Among 12 crystals of space group Pm-3m that contain oxygen, one is sought with a Debye temperature of 212.2 K, within 20.0 K. Since each Debye temperature must be calculated with PBE in VASP, the candidates are taken one by one.

The volume per atom of each candidate is known from earlier calculations and is listed in the following table.

| candidate | volume per atom (Å³) |
|---|---|
| CeZr3O8 | 11.753 |
| ZnCd3O4 | 12.951 |
| BaCd3O4 | 16.076 |
| Na8S3O | 21.292 |
| Zn3CdO4 | 11.243 |
| MgZn3O4 | 10.066 |
| Ba4Se3O | 33.911 |
| Mg3ZnO4 | 9.750 |
| Ca3ZnO4 | 13.252 |
| Eu3GaO | 24.271 |
| Ba4SeO3 | 26.383 |
| Mg3CdO4 | 10.953 |

The choice is guided by earlier results for crystals of space group Pm-3m that contain oxygen, which show that those with a larger volume per atom mostly have a lower Debye temperature.

1. For MgZn3O4, taken first, the result is 548.2 K.
2. This is too high, so a crystal with a larger volume per atom is chosen next: Eu3GaO, with a volume per atom of 24.271 Å³. It gives 217.8 K.

This agrees with the target of 212.2 K within the tolerance, which identifies the crystal sought after two runs.